# Pressure as a control on the density of PbSe (rock salt)

The aim here is to find the pressure at which PbSe (rock salt) attains a density of 8.530 g/cm³, to within 0.030 g/cm³. The density is computed with PET-OMAD-S in UPET 0.3.1. Calculations are available only at the following settings: 0, 1, 2 and 4 GPa.

Starting at 0 GPa, the result is 8.356 g/cm³.

The current value is too low, and the physics offers a clear guide here: pressure raises the density. Following this, the search turns to 1 GPa, where the value is 8.526 g/cm³. The value falls within the tolerance, and the search stops here, having used two runs.